The task is to find the biaxial strain in the (001) plane at which the mean nearest-neighbour distance of Al5GaAs6 (Pmm2) reaches 2.452 Å, within 0.002 Å. PET-OMAD-S calculations in UPET provide the answer. The available runs cover -1.2, 0, +1.2 and +2.4 % and no settings in between.

Starting at 0 %, the result is 2.458 Å. The current result is too high, and stretching a crystal usually moves its atoms apart. The search therefore tries -1.2 % next and obtains 2.448 Å. This search ends without a qualifying setting. The neighbouring settings -1.2 % and 0 % bracket the target of 2.452 Å, and neither falls within the tolerance. The closest result belongs to -1.2 %, at 2.448 Å. Linear interpolation between the two results gives about -0.7 % for the target.